This search looks for the share of P replaced by As that brings the median optical transition energy of MgP4 (P2_1/c) to 5.35 eV (tolerance 0.06 eV). Calculations use r2SCAN (shifted to the G0W0@r2SCAN gap) in VASP. The available settings are limited to 0, 12.5, 50, 75 and 100 %, and the answer must be sought among these.

Run 1 at 75 % gives 4.58 eV. Below target. A second run at 100 % should show the direction. It gives 4.34 eV. Wrong direction. We switched to 50 % on the other side and got 4.87 eV. Going by a linear estimate, about 5 %. The nearest setting is 0 %, giving 5.50 eV. The linear estimate says about 12 %. We ran the nearest available setting, 12.5 %, and got 5.33 eV. That is within the tolerance, so the search stops here after five runs.